Tuning the density of InBi (P4/nmm) by biaxial strain in the (100) plane

At which biaxial strain in the (100) plane does the density of InBi (P4/nmm) reach 9.054 g/cm³, within 0.020 g/cm³? We answer this with PBEsol calculations in VASP 6.6.1. Only the settings 0, +1.5, +3 and +4.5 % are available, so the search is limited to these values.

The first run, at 0 %, gives 9.179 g/cm³. Because stretching a crystal usually lowers its density and the current value is too high, the next setting to try is +1.5 %. This yields 9.041 g/cm³. The result matches the target within the tolerance, so we stop here.